The task is to find the pressure at which the maximum atomic spin moment of FeCoNi (I4mm) reaches 2.52 μB, within 0.01 μB. This is answered by calculations with PBE in VASP. A run may be performed at each of the settings 0, 4, 8, 12 and 16 GPa, but at no other setting.

At 0 GPa, the first calculation yields 2.61 μB.

The first run, at the extreme setting, gave a value that was too high, which leaves only one direction open. The run at 8 GPa comes next and yields 2.52 μB.

The target is thus met within the tolerance, and the search concludes after two runs.